For H2C5S2BrN2 (P2_1/c), the pressure is sought at which the band gap comes to 1.382 eV, within 0.004 eV. Each run is a calculation with r2SCAN+D3(BJ) in the unnamed code. The set of settings at which calculations were possible is limited to 0, 1, 2, 3 and 4 GPa.

At 2 GPa, the initial run yields 1.351 eV. This value is too low. Since a single run does not indicate in which direction to proceed, a second calculation is made at 3 GPa, which yields 1.343 eV. This step proved to be in the wrong direction, and the next calculation is made on the other side, at 1 GPa. The value obtained is 1.382 eV. With this result inside the tolerance, the search is complete after three runs.

All of the calculations mentioned in the preceding paragraphs are summarised below in chronological order.

```
pressure (GPa)	band gap (eV)
2	1.351
3	1.343
1	1.382
```